For 12 crystals that contain indium, the question is which one has an effective electron mass of 0.10 mₑ, give or take 0.01 mₑ. The effective electron mass of each candidate is calculated in turn with PBEsol in Quantum ESPRESSO 7.5. Each candidate's minimum direct gap comes from earlier calculations and is shown in the following table.

| candidate | structure | minimum direct gap (eV) |
|---|---|---|
| YAl4InN6 | P3m1 | 1.51 |
| ScInBN3 | Cm | 1.80 |
| YAl2InN4 | C2/m | 1.98 |
| AlIn4P5 | I-4m2 | 0.95 |
| YAl2InN4 | P2/m | 1.52 |
| InTl2I3 | Cmmm | 1.23 |
| Ga3InN4 | I-42m | 0.98 |
| InOF | R-3m | 1.86 |
| NaInS2 | R-3m | 1.99 |
| YAlInN3 | P2_1 | 2.19 |
| Al2GaInP4 | Pm | 1.41 |
| Y2AlIn2N5 | R-3m | 1.62 |

Guided by earlier results for crystals that contain indium, the search assumes that a larger minimum direct gap mostly means a larger effective electron mass.

1. For YAl2InN4 (P2/m), the first candidate, the result is 0.31 mₑ.
2. Since the value is above the target, a candidate with a smaller minimum direct gap is chosen: AlIn4P5, at 0.95 eV. Its result is 0.08 mₑ.
3. A linear estimate from the last two results gives a minimum direct gap of about 1.00 eV. With 0.98 eV, Ga3InN4 is the closest of the remaining crystals, and it yields 0.11 mₑ.

The search ends here, since this crystal meets the target of 0.10 mₑ.